The question here is at which share of In replaced by Ga the transverse speed of sound of AlIn3O6 (R3) reaches 4.18 km/s, within 0.04 km/s. I answered it with MACE-MPA-0 calculations in MACE 0.3.16. Keep in mind that we can run it at 0, 33.3, 66.7 and 100 %, and at no other setting.

The first run, at 33.3 %, gave 3.57 km/s. That is too low, and from one run alone it isn't clear which way to go, so the second run was at 0 %. It gave 3.40 km/s.

That went the wrong way. The next setting was 66.7 %, on the other side, and it gave 3.70 km/s. That is an improvement, but not yet enough, so the next setting was 100 %, further in the same direction. It gave 4.19 km/s. That meets the target within the tolerance, so there was no need to go further. In all, the search used four runs.